We are looking for a crystal with an electron affinity of 1.2 eV, give or take 0.1 eV, among 12 films that contain lead. Each candidate is calculated in turn with HSE06@PBE, using GPAW 26.7.0. The crystal structures had been relaxed beforehand with PBEsol.

The band gap of each candidate is known from earlier calculations:

| candidate | crystal structure | film | band gap (eV) |
|---|---|---|---|
| CdPbSe2(11-20) | R-3m | 8.3 Å | 1.61 |
| Pb2Bi2Te5(010) | Cm | 12.7 Å | 1.37 |
| Pb5TeSe4(100) | C2/m | 18.9 Å | 0.93 |
| MgPbSeS(11-20) | R3m | 8.0 Å | 2.43 |
| SnPbTe2(110) | – | 10 Å, Sn at the surface | 0.49 |
| SrPbF4(11-20) | R-3m | 6.2 Å | 5.75 |
| BaSnPbO4(001) | – | 13 Å, Pb at the surface | 3.67 |
| Sn2PbO3(010) | P2_1/m | 7.9 Å | 1.55 |
| PbGeO3(001) | C2/m | 13.4 Å | 2.26 |
| Pb2SeS(100) | P4/nmm | 8.6 Å | 1.57 |
| SnPbSeS(11-20) | R3m | 4.2 Å | 1.88 |
| CaPbS2(11-20) | R-3m | 4.1 Å | 3.38 |

Earlier results for films that contain lead show that those with a larger band gap mostly have a smaller electron affinity, which guides the choice here.

We begin with PbGeO3(001). Its electron affinity is calculated as 4.0 eV.

Too high. Moving to a larger band gap, we try BaSnPbO4(001) (3.67 eV), which gives 2.5 eV.

Above target, hence a candidate with a larger band gap: SrPbF4(11-20), with 5.75 eV, giving 1.1 eV.

This is the crystal we were looking for, so the search stops here.